## A search over the biaxial strain in the (001) plane for a target volume per atom of ZrSi4GeN8 (I-4)

The target is a volume per atom of 10.954 Å³ for ZrSi4GeN8 (I-4), with a tolerance of 0.007 Å³. The setting to be varied is the biaxial strain in the (001) plane. All runs use PBE in VASP. Runs are possible at -1.6, -0.8, 0, +0.8 and +1.6 %, and at no other setting.

The first setting is 0 %. It gives 10.986 Å³. So far the result is too high. It is known that stretching a crystal usually gives it more volume. The search therefore moves to −0.8 %. The value there is 10.950 Å³.

At −0.8 %, the result of 10.950 Å³ is acceptable. The search is complete. By interpolation, the setting for exactly 10.954 Å³ is about −0.711 %.